The task is to find the biaxial strain in the (0001) plane at which Nb2C (CdI2 type) has a mean nearest-neighbour distance of 2.204 Å, within 0.001 Å. Each trial is a MACE-MPA-0 calculation in MACE. Only the settings -1, -0.5, 0, +0.5 and +1 % can be computed. Intermediate values are not available.

We begin at -0.5 % and obtain 2.195 Å. As the current value is too low and stretching a crystal usually moves its atoms apart, the search moves to +0.5 %. This gives 2.203 Å. This is within the tolerance, so the search stops here.